Which of the films with (010) faces has the electron affinity we want

The question is which of 13 films with (010) faces has an electron affinity of 4.536 eV, within 0.100 eV. I calculated the electron affinity for one candidate at a time, with PBEsol in Quantum ESPRESSO 7.5. Each candidate's band gap is known from earlier calculations, as follows:

| candidate | crystal structure | film | band gap (eV) |
|---|---|---|---|
| AlGaIn3P5(010) | Imm2 | 4.0 Å | 1.590 |
| SiGeO4(010) | P2_1/c | 4.3 Å | 3.217 |
| HfSnO4(010) | P2_1/m | 5.2 Å | 1.851 |
| Sc3AlInN5(010) | Cm | 8.9 Å | 1.526 |
| Al2GaP3(010) | Imm2 | 5.8 Å | 0.450 |
| Si2GeSnC2(010) | Cm | 6.9 Å | 0.239 |
| AuBiO3(010) | Ama2 | 19.8 Å | 0.705 |
| Bi4PClO4(010) | C2/m | 3.8 Å | 0.968 |
| LiBeBO3(010) | P-1 | 4.0 Å | 4.355 |
| CdPbO2(010) | P2_1/m | 6.0 Å | 1.969 |
| SiGeSn(010) | Cm | 6.2 Å, H-capped | 1.382 |
| Al3Ga2AsP4(010) | Cm | 5.8 Å | 0.342 |
| Li2TiO3(010) | Immm | 3.9 Å | 3.366 |

The choice was guided by earlier results for films with (010) faces. In those, a larger band gap mostly came with a smaller electron affinity. The first candidate is LiBeBO3(010). Its electron affinity comes out as 1.552 eV. That is too low. So the next candidate has a smaller band gap: Bi4PClO4(010), at 0.968 eV. It gives 3.393 eV. The value is too low. Next came Si2GeSnC2(010), with a smaller band gap of 0.239 eV. That gives 4.576 eV. This is the one. The search among the crystals stops here.